The density of Ru2Br3Cl3 (Amm2) is to be brought to 4.53 g/cm³, within 0.01 g/cm³, by adjusting the biaxial strain in the (001) plane. Each run is an rVV10 calculation in the unnamed code. Runs can be performed only at 0, +0.8, +1.6 and +2.4 %.

At 0 %, the starting point, the result is 4.63 g/cm³.
The search has so far produced a value that is too high. Because stretching a crystal usually lowers its density, it proceeds to +1.6 %, where the result is 4.53 g/cm³.
This falls within the tolerance of the target, so the search ends.